In this exercise, we look for the strain along [001] under uniaxial stress at which SrFeCO2 (P4/mmm) has a mean nearest-neighbour distance of 2.0789 Å, to within 0.0008 Å. The calculations use PBE in VASP 6.6.1. In this exercise, calculations are limited to -0.75, 0, +0.75 and +1.5 %.

The calculation at +0.75 % comes out at 2.0903 Å.

At this point the result is too high, and stretching a crystal usually moves its atoms apart. The search therefore continues with -0.75 %, which yields 2.0791 Å. The result is within the tolerance, and the search is finished after two runs.